Screening crystals of space group R-3m for a given Debye temperature

Using UPET with PET-OMAD-S, the Debye temperature is calculated for candidates from 13 crystals of space group R-3m, one at a time, until one reaches 581 K within 20 K. The candidates and their mean nearest-neighbour distance, as obtained in earlier calculations, are tabulated below.

| candidate | mean nearest-neighbour distance (Å) |
|---|---|
| TiMoN2 | 2.103 |
| Ta2Nb3As5 | 2.575 |
| Ag2Sb | 2.873 |
| Hf2AsC | 2.418 |
| CaCN2 | 1.536 |
| NbV2B6 | 1.930 |
| MgGeO2 | 2.189 |
| Ba2SbCl | 3.374 |
| NaInSe2 | 2.824 |
| Cu2AgPt | 2.651 |
| Zr3Ta2C5 | 2.263 |
| Sr2Zn4InTl | 3.038 |
| NaTiS2 | 2.540 |

Earlier results for crystals of space group R-3m show that those with a larger mean nearest-neighbour distance mostly have a lower Debye temperature, and this guides the choice of candidates.

Ba2SbCl is taken first, and its Debye temperature is 163 K.

The result lies below the target. The next choice, NaTiS2, has a smaller mean nearest-neighbour distance of 2.540 Å and gives 444 K.

Drawing a straight line through the two latest results gives a mean nearest-neighbour distance of about 2.133 Å. TiMoN2, with 2.103 Å, is the nearest of those remaining and gives 624 K.

Linear estimate from the last two results: mean nearest-neighbour distance about 2.207 Å. Closest remaining candidate: MgGeO2, at 2.189 Å. Result: 698 K.

With MgGeO2 the value drifted away from the target instead of approaching it. This indicates that the mean nearest-neighbour distance is not the whole story, and the search continues. Since the result is above the target, Hf2AsC is chosen next for its larger mean nearest-neighbour distance of 2.418 Å. Its result is 385 K.

A straight line through the two most recent results gives an estimated mean nearest-neighbour distance of 2.275 Å for the target. Zr3Ta2C5, whose mean nearest-neighbour distance of 2.263 Å is the nearest available, gives 590 K.

That matches the target of 581 K to within tolerance, so this crystal is the one sought, found after six runs.